We look for a crystal among 13 crystals of space group Cmcm whose mean nearest-neighbour distance is 2.68 Å, to within 0.05 Å. Each candidate is calculated in turn with r2SCAN, using VASP. Known values of the mean atomic mass for the candidates are collected in this table.

```
candidate	mean atomic mass (u)
Ti2W	93
LaPd	123
SrCuO2	46
MgGeO3	29
HfGe2	108
RbHO	34
VGa	60
FePO4	25
V2B3	27
Li2AgSb	61
MgSiO3	20
MgSnO3	38
Al3SbAs2	59
```

Earlier results for crystals of space group Cmcm show that those with a higher mean atomic mass mostly have a larger mean nearest-neighbour distance. This guides the choice of the next candidate.

The search begins with FePO4. Its calculated mean nearest-neighbour distance is 1.60 Å. Since the value is too low, the next candidate is Ti2W, with a higher mean atomic mass of 93 u. Its result is 2.62 Å. A straight line through the last two results places the target at a mean atomic mass of about 97 u. The closest remaining candidate is HfGe2 (108 u), which gives 2.67 Å. This crystal therefore meets the requirement, which completes the search.